### Dependence of the in-plane stress of Sn8Te3Se3S2 (Pmm2) on the biaxial strain in the (010) plane

Calculations with PBE, performed in VASP 6.6.1, are used to find the biaxial strain in the (010) plane at which Sn8Te3Se3S2 (Pmm2) has an in-plane stress of -1.4 GPa, allowing a deviation of 0.1 GPa. Calculations are available only at the settings -2, -1, +1 and +2 %.

The search begins at +2 %, where the result is 1.1 GPa. The value so far is too high. Since more stretching needs more tensile stress, the next run used -1 %, which gave -0.7 GPa.

A linear estimate from the last two results places the target near -2.2 %. The closest setting that can be used is -2 %, and it yields -1.4 GPa. Since this value is within the tolerance of the target value, no further runs are needed.